## Locating the biaxial strain in its plane at which PbSe (single layer) reaches a set mean nearest-neighbour distance

The question for PbSe (single layer) is which biaxial strain in its plane gives a mean nearest-neighbour distance of 2.7732 Å within 0.0020 Å. Runs with PBEsol in VASP settle it. Runs are possible only at 0, +1.2, +2.4 and +4.8 %, so the answer is limited to these settings.

The first run, at 0 %, gives 2.7933 Å.

Run one was made at the edge of the available settings. Its value was too high, which leaves settings on one side only. Setting +1.2 % comes next and gives 2.7825 Å.

From the last two runs, a linear estimate gives +2.2 %. At +2.4 %, the closest available setting, the result is 2.7720 Å.

That meets the target of 2.7732 Å within the tolerance. The search ends after three runs.